### IrO2 (rutile): adjusting biaxial strain in the (001) plane to reach a chosen Drude plasma energy

We determine the biaxial strain in the (001) plane for which the Drude plasma energy of IrO2 (rutile) equals 3.862 eV within 0.006 eV, and we do so by running PBEsol calculations in VASP. The calculations are possible at 0, +0.8, +1.6 and +2.4 % and at no other setting.

We start at 0 % and obtain 3.895 eV. I start at one end of the range, and the result is too high. This leaves settings on one side only. With +1.6 %, the value becomes 3.815 eV. A linear estimate from the last two points puts the target at about +0.66 %. The closest setting available is +0.8 %, and it yields 3.861 eV. The run at +0.8 % gives 3.861 eV and so meets the target. In all, we make three runs.